This entry seeks the biaxial strain in the (0001) plane at which ZnS (wurtzite) has a minimum direct gap of 3.235 eV. A deviation of 0.001 eV is accepted. The runs use HSE06@PBE in GPAW. Relaxation of the structures was done separately, with PBE. Each run must use one of the settings -2, -1, 0, +1 and +2 %.

Run one is at 0 %. It gives 3.214 eV. The target is higher. With one run only, the way to go is unclear. The next run is at +1 %. It gives 3.173 eV.

The step led away from the target. The next run is at -1 %. It gives 3.235 eV. This lies within the tolerance, and the search ends.